Adjusting strain along [110] under uniaxial stress to reach a target uniaxial stress in BaMnSb2 (I4/mmm)

To find the strain along [110] under uniaxial stress that gives BaMnSb2 (I4/mmm) a uniaxial stress of 1.052 GPa (within 0.100 GPa), we ran a series of PBE calculations in VASP 6.6.1. For this question, the choice is limited to -1.5, -0.75, +0.75 and +1.5 %, since those are the only settings at which runs are possible.

The first run, at -0.75 %, gives -0.513 GPa. The current value is too low, and more stretching needs more tensile stress. This points to +0.75 % as the next setting. The run gives 0.518 GPa. Drawing a straight line through the last two results, the target falls at about +1.53 %. The nearest setting we can use is +1.5 %. It gives 0.982 GPa. That result is close enough to the target, and the search ends.

All of the runs discussed so far are summarised below, in the order in which they were performed.

| strain (%) | uniaxial stress (GPa) |
|---|---|
| -0.75 | -0.513 |
| 0.75 | 0.518 |
| 1.5 | 0.982 |